Matching a required minimum direct gap among crystals of space group Cm

Of 12 crystals of space group Cm, one is sought whose minimum direct gap comes to 1.80 eV, within 0.08 eV. Each candidate is calculated in turn with PBEsol in VASP 6.6.1.

The table lists the known mean atomic mass of every candidate.

| candidate | mean atomic mass (u) |
|---|---|
| Bi3SbTe4Se2 | 142 |
| ScAl2Ga2InN6 | 36 |
| Al12BiSb4AsP6 | 53 |
| Al5In2Sb5P2 | 74 |
| YAl2InN4 | 39 |
| AlGa2In3P6 | 58 |
| Ba3HfTi2O9 | 55 |
| CdPbS2 | 96 |
| Zn5HgTe6 | 108 |
| LiLu4CuAg2S8 | 78 |
| SbAs3Te5Se | 106 |
| Ba3TiAl2O8 | 46 |

Among crystals of space group Cm, a higher mean atomic mass has mostly gone with a smaller minimum direct gap in earlier results, and the search uses this as a guide.

Starting with Bi3SbTe4Se2, the result is 0.24 eV. This is too low, so the next candidate has a lower mean atomic mass: LiLu4CuAg2S8, at 78 u. It gives 1.76 eV. The result lies within the tolerance, so this crystal is the one sought. The search took two runs.